At which biaxial strain in the (110) plane does the minimum direct gap of MgZnTe2 (P-4m2) reach 2.140 eV, within 0.008 eV? We answer this with HSE06@PBE calculations in GPAW 26.7.0. The underlying crystal structures were obtained by relaxation with PBE. Calculations are available only at 0, +0.8, +1.6 and +2.4 %.

A first calculation at +0.8 % yields 2.190 eV.

Since the result is too high and a single run fixes no direction, +1.6 % is tried next and gives 2.135 eV. This is within tolerance, and the search ends.